**Adjustment of the band gap of Cs2YAgCl6 (Fm-3m) by variation of strain along [001] under uniaxial stress**

This section determines the strain along [001] under uniaxial stress required for Cs2YAgCl6 (Fm-3m) to reach a band gap of 3.59 eV within 0.01 eV. All runs were performed in VASP at the PBEsol level. Runs can be carried out at 0, +1.5, +3 and +4.5 % and at no other settings.

The first run, at 0 %, gave 3.69 eV.

A value that was too high was obtained with the first run, which used an extreme setting. Settings on one side only are left to be tried. +3 % was run next and yielded 3.52 eV.

Joining the last two results by a straight line puts the target at roughly +1.8 %. At +1.5 %, the nearest available setting, the result was 3.60 eV.

This is within the tolerance of the target, and the search was ended after three runs.